Using r2SCAN in VASP, we look for the share of S replaced by Te that brings the effective hole mass of Cd2SeS (P3m1) to 0.23 mₑ, within 0.01 mₑ. The answer has to come from a fixed set of settings, because runs are possible only at 0, 25, 50, 75 and 100 %.

A first calculation at 0 % gives 0.32 mₑ. Our first choice is the setting at one end of the range, and the result is too high. Only one side is left to search. We continue with 50 %, which gives 0.29 mₑ. The last step goes the right way but not far enough, so we move on to 75 %. It gives 0.27 mₑ. The value approaches the target but does not reach it. At 100 %, further along, we get 0.23 mₑ. That value lies close enough to the target, 0.23 mₑ, and we stop after four runs.

All runs from the steps above appear below, listed in the order we made them.

| share replaced (%) | hole mass (mₑ) |
|---|---|
| 0 | 0.32 |
| 50 | 0.29 |
| 75 | 0.27 |
| 100 | 0.23 |